Transverse speed of sound of TiN (rock salt) as a function of share of Ti replaced by Hf

At which share of Ti replaced by Hf does the transverse speed of sound of TiN (rock salt) reach 5.14 km/s, within 0.10 km/s? SevenNet-l3i5 calculations in SevenNet are used to find out. Runs are available only at 0, 25, 50, 75 and 100 %.

Run 1 at 100 %: 2.93 km/s. A run at one limit of the range gave a value that is too low. The search can only move inward from there. Next comes 50 %, with a result of 3.67 km/s. The last step went the right way but not far enough, so the next run is at 25 %. It gives 4.20 km/s. The step helped but did not suffice. At 0 %, further along, the result is 5.12 km/s. The result matches the target of 5.14 km/s within the tolerance, so the search stops after four runs.